We screen 12 films with (100) faces for an ionisation energy of 4.93 eV, with a tolerance of 0.10 eV. Each calculation uses rSCAN in VASP and treats a single candidate. We used structures relaxed previously with r2SCAN.

Previous calculations provide the band gap for all candidates. The table below collects them.

| candidate | crystal structure | film | band gap (eV) |
|---|---|---|---|
| AlIn2Sb3(100) | I-4m2 | 9.1 Å | 1.0 |
| GaB2N3(100) | Imm2 | 4.1 Å | 1.4 |
| HfSnO4(100) | Cmmm | 10.1 Å | 1.6 |
| ZrSO(100) | P4/nmm | 9.0 Å | 1.9 |
| Al2PN(100) | P-4m2 | 16.0 Å | 1.0 |
| Mg5Te3Se2(100) | C2/m | 13.7 Å | 1.7 |
| Zn3TeSeS(100) | Imm2 | 8.1 Å | 2.0 |
| TiGeO4(100) | P-42_1m | 9.1 Å | 2.5 |
| BaCdAsF(100) | P4/nmm | 4.4 Å | 1.0 |
| Pb4Te3S(100) | C2/m | 21.8 Å | 1.0 |
| GeO2(100) | rutile | 11.1 Å | 2.8 |
| BSbO4(100) | I-4 | 7.2 Å | 3.3 |

The choice of candidates follows a trend in earlier results for films with (100) faces. There, a larger band gap mostly comes with a higher ionisation energy.

The search begins with Zn3TeSeS(100). Its ionisation energy is 5.60 eV. The value lies above the target, so we move to a smaller band gap. Mg5Te3Se2(100) has 1.7 eV and gives 5.47 eV. Since the value is above the target, we try GaB2N3(100), with a smaller band gap of 1.4 eV. This gives 5.89 eV. The result for GaB2N3(100) moved away from the target, against the rule of thumb. The band gap is therefore not the only factor. The search continues. Since the value is above the target, we try AlIn2Sb3(100), with a smaller band gap of 1.0 eV. This gives 4.90 eV. The target, 4.93 eV, is thus met by this crystal. In total the search took four runs.